### Finding a crystal of the right volume per atom among crystals of space group C2/c

The task is to find which of 12 crystals of space group C2/c has a volume per atom of 14.49 Å³, within 0.40 Å³. The volume per atom is calculated for one candidate at a time, with PBE in VASP.

The following list gives the known mean atomic mass for all candidates.

\begin{tabular}{lr}
\hline
candidate & mean atomic mass (u) \\
\hline
ZrSi2O6 & 27.04 \\
Cd2As3I & 96.08 \\
Y2InN3 & 55.78 \\
Ca3Al2N4 & 25.58 \\
La2ZnNi2B2 & 68.89 \\
Ag2PdP2O7 & 41.34 \\
Er2Cr3Sn5 & 108.41 \\
PtP2 & 85.68 \\
SrNiSi2O6 & 29.85 \\
BaNi4Sb6 & 100.24 \\
Co4B3 & 38.31 \\
VMn2As12 & 70.66 \\
\hline
\end{tabular}

Among crystals of space group C2/c, a higher mean atomic mass has mostly gone together with a larger volume per atom in earlier results. This trend, which we apply only within crystals of space group C2/c, guides our choice. BaNi4Sb6 is calculated first, and its volume per atom is 22.48 Å³. Since the result is above the target, we turn to a crystal with a lower mean atomic mass, namely La2ZnNi2B2 (68.89 u). It gives 16.10 Å³. Taking the last two results as points on a straight line places the target at a mean atomic mass near 60.98 u. With 55.78 u, Y2InN3 is the nearest remaining candidate. It gives 14.24 Å³. The search is thus finished after three runs, since this crystal is the one we set out to find.